For InP (wurtzite), we look for the thickness of a film with (10-10) faces that brings the electron affinity to 3.61 eV, to within 0.03 eV, using PBE calculations in VASP. Runs can be done only at 3.6, 7.3, 10.9 and 14.6 Å, and at no other settings.

The search opens with a run at 10.9 Å. The result is 4.18 eV. That is above the target, and a single run does not show which way to move, so a second run is made at 14.6 Å. It gives 4.29 eV. The result moved the wrong way, so 3.6 Å, on the other side, comes next. It gives 3.61 eV. Close enough to 3.61 eV, so no further runs are needed.